This section finds, by PET-MAD-S 1.6 calculations in UPET, the biaxial strain in the (001) plane at which the maximum zone-centre phonon frequency without LO shift of NbC (rock salt) comes within 4.0 cm⁻¹ of 419.2 cm⁻¹. Calculations are available only at 0, +0.8, +1.6 and +2.4 %.

The first run, at +2.4 %, gives 477.2 cm⁻¹. Run 1 was placed at a boundary setting and returned a value above the target. All remaining candidates lie on one side of it. The next run, at +0.8 %, returned 430.4 cm⁻¹. Right direction, insufficient step. Continuing to 0 % gives 412.1 cm⁻¹. The target 419.2 cm⁻¹ lies between the results for 0 % and +0.8 %, which are adjacent settings. Neither is within the tolerance. Of the two, 0 % is closer (412.1 cm⁻¹). A straight line between them gives about +0.31 % for the target.

The table below gives every run in chronological order.

| strain (%) | max. phonon at Γ, no LO shift (cm⁻¹) |
|---|---|
| 2.4 | 477.2 |
| 0.8 | 430.4 |
| 0 | 412.1 |